Among 12 crystals of four elements, the search is for one with a formation energy of -1.758 eV/atom within 0.100 eV/atom, using LDA calculations in VASP, one candidate at a time.

Listed below is the volume per atom of every candidate, as obtained in earlier calculations.

| candidate | volume per atom (Å³) |
|---|---|
| AlCuSeS (R3m) | 19.229 |
| CsGaCuAs2 (P-4m2) | 26.243 |
| In3SbAsP (Imm2) | 28.494 |
| Th2BiIO2 (P4mm) | 21.561 |
| K2TaNbO6 (R3m) | 12.421 |
| Li5ScTeN2 (P4/mmm) | 14.734 |
| InFeAsN (P3m1) | 15.192 |
| BaLa2HfO6 (P2_1/c) | 15.604 |
| Ga3In2Sb2As3 (R3m) | 26.569 |
| NbIrRu2O8 (Cmm2) | 10.561 |
| Cr2CuAgSe4 (Cm) | 18.751 |
| MgZnGe2As4 (I-4) | 23.055 |

The choice draws on earlier results for crystals of four elements: those with a larger volume per atom mostly show a higher formation energy.

For Ga3In2Sb2As3, the first candidate, the formation energy comes out as -0.124 eV/atom. This is too high, so a crystal with a smaller volume per atom is next: AlCuSeS, with 19.229 Å³. It gives -0.707 eV/atom. With the result too high, Li5ScTeN2 is chosen for its smaller volume per atom of 14.734 Å³. It yields -0.886 eV/atom. Too high. Next comes NbIrRu2O8, whose volume per atom is smaller, at 10.561 Å³, and its result is -1.799 eV/atom. Its value matches the target of -1.758 eV/atom within the tolerance, so the search ends here.